## Worked example: searching crystals that contain bismuth for a target formation energy

The task: among 12 crystals that contain bismuth, find one with a formation energy of -2.0143 eV/atom, give or take 0.0900 eV/atom. Each candidate is calculated separately with PBE, using the unnamed code.

For each candidate, the volume per atom is known from earlier calculations and is shown in the table.

\begin{tabular}{lrr}
\hline
candidate & structure & volume per atom (Å³) \\
\hline
Cs4NbBiBr12 & R-3m & 41.671 \\
LaSc2BiO6 & P-3m1 & 15.113 \\
LiBiTe2 & R-3m & 30.002 \\
AlBiO3 & R3c & 11.448 \\
ScBiO3 & R3m & 15.091 \\
In4Au6SnBi & C2/m & 23.461 \\
Ca3BiP & P-6m2 & 36.787 \\
Ca2TaBiO6 & P4/mmm & 15.224 \\
Mg4Bi2O9 & P-3c1 & 11.931 \\
Ag6BiSb & P-6m2 & 22.462 \\
Na2LiBi3S6 & C2/m & 23.614 \\
ScBiO3 & R32 & 14.345 \\
\hline
\end{tabular}

To choose the next candidate, we use a trend from earlier results for crystals that contain bismuth: where the volume per atom is larger, the formation energy is mostly higher too.

The first candidate is Ca3BiP. Its formation energy comes out as -0.7879 eV/atom.

Too high a result points to a smaller volume per atom, and Na2LiBi3S6, at 23.614 Å³, is calculated next, yielding -0.7525 eV/atom.

So Na2LiBi3S6 did not behave as the rule of thumb predicts. The volume per atom does not tell the whole story, but we continue the search. Since the result exceeds the target, the next candidate has a smaller volume per atom. This is AlBiO3 (11.448 Å³), which gives -2.0455 eV/atom.

This crystal meets the target, and we have found it after three runs.